## Finding the biaxial strain in the (10-10) plane that gives V2GaC (P6_3/mmc) a chosen density

The aim is to set the biaxial strain in the (10-10) plane so that V2GaC (P6_3/mmc) reaches a density of 6.468 g/cm³, to within 0.020 g/cm³. Calculations with PBEsol in the unnamed code are used for this. We can only run the calculations at -2.4, -1.2, 0, +1.2 and +2.4 %.

The first run is at 0 %. It gives 6.577 g/cm³. The result so far is too high. Physics gives a guide here: stretching a crystal usually lowers its density. Following it, we choose +1.2 % and obtain 6.465 g/cm³. This is within the tolerance, so the search ends.